I want to find, among 11 crystals that contain nitrogen, one with a density of 8.4 g/cm³, within 0.2 g/cm³. I compute the candidates one after another with PBE in VASP 6.6.1. I use the known mean atomic mass of each candidate, given in this table:

```
candidate          mean atomic mass (u)
Mo2N (R-3m)                          69
HfTi3N2 (Amm2)                       58
ZrHf2NbN4 (Pmm2)                     75
W2MoN3 (Amm2)                        84
Sc5GaN6 (P2/m)                       32
Sc2BN3 (Immm)                        24
Al2GaInN4 (P1)                       37
FeN (zinc blende)                    35
TaNb2N3 (R32)                        68
Sc4Se3N (Pm-3m)                      54
In2PN (P3m1)                         69
```

Guide for the search: among crystals that contain nitrogen, earlier results show that a higher mean atomic mass mostly comes with a higher density.

For the first candidate, Sc2BN3, the result is 4.0 g/cm³. Since the result falls short of the target, I choose Sc4Se3N, with a higher mean atomic mass of 54 u. It yields 4.8 g/cm³. With the result below the target, I go to a higher mean atomic mass and calculate ZrHf2NbN4 (75 u). It gives 10.7 g/cm³. I estimate with a straight line through the last two results that the target lies at a mean atomic mass of about 67 u. The nearest remaining candidate, TaNb2N3 (68 u), gives 10.3 g/cm³. Since the result exceeds the target, I choose HfTi3N2, with a lower mean atomic mass of 58 u. It yields 7.3 g/cm³. I stopped the search after five runs. The results and the search rule point to a mean atomic mass between 58 u and 68 u for a crystal with a value near 8.4 g/cm³, yet no candidate I have not yet computed lies in this interval. Of the crystals computed, HfTi3N2 came closest, with 7.3 g/cm³.